**Finding a crystal with the required transverse speed of sound among crystals of space group Pmm2**

Problem: which of the 10 crystals of space group Pmm2 has a transverse speed of sound of 2.42 km/s, to within 0.07 km/s? The transverse speed of sound is calculated with MACE-MPA-0 in MACE 0.3.16, one candidate at a time.

The following table lists the mean nearest-neighbour distance for each candidate, taken from earlier calculations.

```
candidate       mean nearest-neighbour distance (Å)
Fe2CoNi                                        2.49
Ba2SrHf3O9                                     2.25
GaInSbAs                                       2.62
KNb2BiO6                                       2.15
HfSi2Ge2Sn3O16                                 1.88
Al2In2SbAs2P                                   2.52
ScInN2                                         2.27
Ni3Cu3Sn2                                      2.60
Al3B3AsP5                                      2.12
AlInSbP                                        2.53
```

Earlier results for crystals of space group Pmm2 show that those with a larger mean nearest-neighbour distance mostly have a lower transverse speed of sound. This guides the choice.

The calculation for Ni3Cu3Sn2, taken first, gives 2.26 km/s.

Too low. We therefore take AlInSbP, whose mean nearest-neighbour distance is smaller (2.53 Å), and obtain 2.42 km/s.

Result: AlInSbP gives 2.42 km/s, which meets the target. Two runs were needed in all.